**Biaxial strain in its plane required for a target electron affinity in BiSbTe3 (single layer)**

The question considered is which biaxial strain in its plane brings the electron affinity of BiSbTe3 (single layer) to 4.7 eV, with a tolerance of 0.1 eV. It is answered by rSCAN calculations in VASP. The crystal structures were relaxed beforehand with PBEsol. Calculations are available only at the following settings: 0, +0.75, +1.5 and +3 %.

At +0.75 %, the initial calculation yields 4.4 eV.

Being too low, the result calls for a second run. With no direction known from one run, +1.5 % is chosen, giving 4.5 eV.

A straight line through the last two runs reaches the target at about +3.00 %. The nearest available setting is +3 %, which gives 4.8 eV.

With this result the target of 4.7 eV is met within the tolerance, and the search ends.